**Crystals of four elements: locating a crystal by its mean nearest-neighbour distance**

Question: which of 11 crystals of four elements has a mean nearest-neighbour distance of 2.200 Å, within 0.040 Å? Mean nearest-neighbour distance was calculated one candidate at a time with PBE in VASP 6.6.1.

Known beforehand for each candidate is its mean atomic mass:

```
candidate    structure  mean atomic mass (u)
LaCoNiGe2       P4/mmm                 80.36
Al2Ga3InN6       P-4m2                 38.50
Co3PtSi3Ge          Pm                 66.10
Ca2SnPb3Sb2      P-4m2                133.00
Tl2CdGeTe4       I-42m                138.03
Cd2Hg2SeS3        Pmm2                100.14
AlGaIn5N7          R3m                 54.92
Ca2TiSnO6         Pmm2                 34.27
Co2PdPtO4         C2/m                 60.42
Mg3Zn2Cd3S8       C2/m                 49.84
VMnB2O6            R-3                 22.35
```

Previous results for crystals of four elements say that a higher mean atomic mass mostly means a larger mean nearest-neighbour distance, at least within this group. The search relies on that.

Co2PdPtO4 first: 1.935 Å. The result is too low. LaCoNiGe2, whose mean atomic mass is 80.36 u and so higher, gives 2.553 Å. A straight line through the last two results puts the target at a mean atomic mass of about 68.97 u. The closest remaining candidate is Co3PtSi3Ge (66.10 u), which gives 2.315 Å. Result after three runs: no hit. Based on the values so far and the search rule, the crystal being sought should have a mean atomic mass between 60.42 u and 66.10 u, but none of the untried candidates falls in that range. Closest was Co3PtSi3Ge at 2.315 Å.